The question was at which biaxial strain in the (001) plane the mean nearest-neighbour distance of Fe2PO5 (I4_1/amd) reached 1.7500 Å, within 0.0006 Å. I answered it with calculations using MACE-MPA-0 in MACE 0.3.16. I was limited to runs at -2, -1, 0, +1 and +2 %, so no intermediate settings were tried.

I started at +2 %, which gave 1.7527 Å. With the result too high, I used the fact that stretching a crystal usually moves its atoms apart to pick the side of the next step. +1 % gave 1.7513 Å.

The last two runs, joined by a straight line, pointed to about +0.1 %. The closest setting I could use was 0 %, and it gave 1.7497 Å. That was within the tolerance of the target, so the search stopped there.